Of 8 crystals that contain indium, we looked for one with a band gap of 1.4 eV to within 0.1 eV, calculating the band gap with AM05 in ABINIT for one candidate at a time. The structures had been relaxed beforehand with PBE.

The table gives the mean atomic mass of each candidate, known in advance.

| candidate | mean atomic mass (u) |
|---|---|
| ZnIn2O4 (spinel) | 51.3 |
| GaIn2N3 (P3m1) | 56.9 |
| AlIn3As3P (Pm) | 78.4 |
| InN (wurtzite) | 64.4 |
| GaIn2As3 (P3m1) | 87.4 |
| ScInN2 (P3m1) | 46.9 |
| GaIn2P3 (P3m1) | 65.4 |
| GaInP2 (P3m1) | 61.6 |

The choice was guided by earlier results for crystals that contain indium: a higher mean atomic mass mostly went with a smaller band gap.

The search began with GaIn2As3, at 0.0 eV. To bring the value up, we picked ZnIn2O4, with a lower mean atomic mass of 51.3 u, and obtained 1.1 eV. The value fell short of the target, so we moved to a lower mean atomic mass and took ScInN2 (46.9 u), which gave 1.4 eV. It met the target of 1.4 eV, so no further crystals were examined.